## Looking through films with (11-20) faces that contain lanthanum for a given surface energy

The goal is a surface energy of 0.60 J/m², within 0.02 J/m², found among 13 films with (11-20) faces that contain lanthanum. The surface energy of each candidate is calculated in turn with PBEsol in the unnamed plane-wave code.

From earlier calculations, we already know the mean nearest-neighbour distance of every candidate. The table lists them.

| candidate | crystal structure | film | mean nearest-neighbour distance (Å) |
|---|---|---|---|
| La2O3(11-20) | P-3m1 | 7.8 Å | 2.2910 |
| LaYAl6(11-20) | P-6m2 | 16.1 Å | 2.8267 |
| LaY3O6(11-20) | P3m1 | 5.6 Å | 2.1811 |
| SrLa(11-20) | WC type | 7.7 Å | 3.5346 |
| LaLuY2O6(11-20) | P3m1 | 3.7 Å | 2.1240 |
| LaCoO3(11-20) | R-3c | 8.1 Å | 1.9694 |
| La2MgMnO6(11-20) | R-3 | 8.2 Å | 1.9697 |
| LaTiAl4(11-20) | P6/mmm | 4.5 Å | 2.7871 |
| LaAlO3(11-20) | R-3c | 10.7 Å | 1.9680 |
| LaLu(11-20) | WC type | 8.9 Å | 3.4129 |
| La3YO6(11-20) | P3m1 | 5.8 Å | 2.2181 |
| La2Al2I(11-20) | P6_3/mmc | 4.4 Å | 2.9270 |
| LaAlSi2(11-20) | P-3m1 | 6.2 Å | 2.5946 |

In earlier results for films with (11-20) faces that contain lanthanum, the surface energy was mostly lower where the mean nearest-neighbour distance was larger. This helps decide which candidate to try.

First up is LaLu(11-20), with a surface energy of 0.98 J/m².

The last result sits above the target. Next comes SrLa(11-20), with its larger mean nearest-neighbour distance of 3.5346 Å, and it gives 0.61 J/m².

This is the crystal we were looking for, so the search stops here.